**Volume per atom of LuAl2BiO6 (R3) as a function of biaxial strain in the (0001) plane**

This entry determines the biaxial strain in the (0001) plane at which LuAl2BiO6 (R3) attains a volume per atom of 10.539 Å³, within a tolerance of 0.040 Å³. The calculations use PBE and were run in VASP 6.6.1. Only the settings -2.4, -1.2, 0, +1.2 and +2.4 % are accessible to calculation.

The search begins at +2.4 %, where the value obtained is 11.253 Å³. The value obtained so far is too high. Since stretching a crystal usually gives it more volume, the next run is made at 0 %, which gives 10.874 Å³. A linear estimate from the last two results places the target near -2.1 %. The run is therefore made at -2.4 %, the closest setting available, and yields 10.513 Å³. The result is thus close enough to the target, and the search is complete after three runs.